# Screening crystals that contain zirconium by maximum zone-centre phonon frequency without LO shift

Which of 13 crystals that contain zirconium has a maximum zone-centre phonon frequency without LO shift of 280.2 cm⁻¹, within 20.0 cm⁻¹? Each candidate is calculated in turn. The calculations use PBEsol in the unnamed plane-wave code.

The table below shows the volume per atom for each candidate. These values come from earlier calculations.

```
candidate	structure	volume per atom (Å³)
ZrIn3N4	Pm-3m	12.709
Zr3Ni3Sb4	I-43d	18.311
SrZrSi2	Amm2	21.887
LuZrN2	R-3m	12.273
Zr3HfS8	Pmmm	19.668
ZrHf2NbN4	Cmmm	11.263
ZrSn2	Cmcm	22.409
ZrTi5N6	C2/m	9.752
ZrTi2Pb3O9	Cmmm	12.810
BaSrZr2O6	Amm2	14.369
ZrTaCN	P4/mmm	11.427
Zr8Mo4CN3	P-3m1	15.644
Zr4PdPt3Ge4	P-43m	19.133
```

Earlier results cover crystals that contain zirconium. In them, a lower maximum zone-centre phonon frequency without LO shift usually accompanies a larger volume per atom. That trend guides which candidate comes next.

1. The opening candidate is LuZrN2, with a result of 565.7 cm⁻¹.
2. The result is too high. Next comes Zr3Ni3Sb4, with a larger volume per atom of 18.311 Å³. Its value is 280.1 cm⁻¹.

That is the crystal looked for. No further candidates are needed.